Search among crystals that contain silicon for a wanted band gap

Calculations with B3LYP in VASP were run one candidate at a time to find which of 13 crystals that contain silicon had a band gap of 1.14 eV, within 0.20 eV. Before these calculations, the structures were relaxed with PBEsol. The table below gives the mean atomic mass of every candidate, which was known beforehand.

| candidate | mean atomic mass (u) |
|---|---|
| Si3Sn (Fmm2) | 50.7 |
| Si3Ge2 (R3m) | 45.9 |
| Rb2SiI5Br (I4mm) | 101.5 |
| GeSiC2 (P-4m2) | 31.2 |
| HfSi4GeN8 (P1) | 34.0 |
| TiSiO4 (F-43m) | 23.3 |
| ZnSiN2 (Pna2_1) | 30.4 |
| ZrSiO4 (Cmmm) | 30.6 |
| In2Si2O7 (C2/m) | 36.2 |
| TiSiC2 (P-4m2) | 25.0 |
| HfSiC2 (P3m1) | 57.6 |
| SiSnC2 (P-4m2) | 42.7 |
| Si3GeO8 (C2) | 23.7 |

Previous results for crystals that contain silicon pointed to a smaller band gap in those with a higher mean atomic mass, and this served as the guide for the search. We started with ZnSiN2, which gave 5.42 eV. With the result too high, we chose HfSiC2, whose mean atomic mass of 57.6 u was higher. Its calculation gave 2.44 eV. That was too high, so a crystal with a higher mean atomic mass came next: Rb2SiI5Br, whose mean atomic mass was 101.5 u. It gave 1.26 eV. With this result close enough to 1.14 eV, the search among the crystals was complete.